The pressure is sought at which GaAuSe2 (P3m1) has a density of 6.706 g/cm³ within 0.020 g/cm³. Each run is a PBE calculation in SIESTA 5.4.2. The choice of setting is restricted to 0, 1, 2 and 3 GPa.

The search begins at 0 GPa, giving 6.427 g/cm³. With the value too low and given that pressure raises the density, the next run uses 2 GPa. It gives 6.698 g/cm³. This meets the target within the tolerance, and no further runs are needed.